We are looking for a crystal with a change in volume per atom of −1.302 %, give or take 0.100 %, among 10 silver-doped crystals. Each candidate is calculated in turn with PBE, using VASP. The table below gives the distance to the site's neighbours of every candidate, taken from earlier calculations.

```
candidate   crystal structure                      defect  mean distance to neighbours (Å)
Al3NiCu                  P3m1  Ag-doped, cell of 30 atoms                             2.68
Zr2Pt2SiGe                R3m  Ag-doped, cell of 24 atoms                             2.70
Pd                        fcc  Ag-doped, cell of 27 atoms                             2.80
TlBi2                  P6/mmm  Ag-doped, cell of 36 atoms                             3.62
InPt5P                 P4/mmm  Ag-doped, cell of 28 atoms                             2.88
MgNi2O4                I4_1/a  Ag-doped, cell of 28 atoms                             2.14
K2MnTe2                  Ibam  Ag-doped, cell of 30 atoms                             2.87
Fe                        bcc  Ag-doped, cell of 32 atoms                             2.56
SnSiO4                   Cmmm  Ag-doped, cell of 24 atoms                             2.11
Mg2ZnS3                  Immm  Ag-doped, cell of 30 atoms                             2.68
```

The choice is steered by earlier results for silver-doped crystals, in which distance to the site's neighbours and change in volume per atom mostly move in opposite directions, a larger distance to the site's neighbours going with a smaller change in volume per atom.

A first run on Ag-doped Zr2Pt2SiGe returns a change in volume per atom of 0.646 %. That is too high, so a crystal with a larger distance to the site's neighbours is next: Ag-doped K2MnTe2, whose distance to the site's neighbours is 2.87 Å. It gives −0.329 %. On a straight line through the last two results, the target would lie at a distance to the site's neighbours of roughly 3.04 Å. Among the remaining candidates Ag-doped InPt5P comes closest, with 2.88 Å. It gives −0.450 %. Above target, hence a candidate with a larger distance to the site's neighbours: Ag-doped TlBi2, with 3.62 Å, giving −1.240 %. This is the crystal we were looking for, so the search stops here.